Using PBE0 in VASP, I calculated the band gap for one candidate at a time, to find which of 10 crystals that contain arsenic reaches 2.467 eV within 0.050 eV. The crystal structures had been relaxed beforehand with PBEsol.

The table below lists the mean atomic mass of each candidate, which was known beforehand:

```
candidate   structure  mean atomic mass (u)
Ga2InAs3         P3m1                    80
Al3SbAsP       C222_1                    51
In6SbAs2P3       P3m1                    88
AlGaIn2As4         Cm                    78
Al3InAs4        P-43m                    62
Al7SbAs2P4         Cm                    42
Al5InAs6         P3m1                    58
NaMgAs         P4/nmm                    41
ZnCdAs4          F222                    80
MgCdSi2As4        I-4                    62
```

In earlier results for crystals that contain arsenic, the mean atomic masses and band gaps mostly move in opposite directions, a higher mean atomic mass going with a smaller band gap. I used this when choosing among the candidates.

1. The first calculation, for Al7SbAs2P4, gave 2.045 eV.
2. Since this falls short of the target, I turned to a crystal with a lower mean atomic mass, namely NaMgAs (41 u), and obtained 2.436 eV.

This is the crystal I was looking for, so the search ends here.